# Finding the biaxial strain in the (001) plane that gives AlCuRu2 (Pmn2_1) a chosen volume per atom

The aim is to find the biaxial strain in the (001) plane at which the volume per atom of AlCuRu2 (Pmn2_1) reaches 13.40 Å³, within 0.03 Å³. Calculations with PET-OMAD-S in UPET answer this. Each calculation must use one of the settings 0, +1.5, +3 and +4.5 %. Settings outside this list are not available.

The first run, at 0 %, gives 12.98 Å³. The last result was too low. The correction follows from the fact that stretching a crystal usually gives it more volume. The next run was made at +1.5 %. This gave 13.16 Å³. Drawing a straight line through the last two points places the target near +3.5 %. At +3 %, the nearest setting, the result is 13.38 Å³. With this result, the target of 13.40 Å³ is met within the tolerance. The search is complete.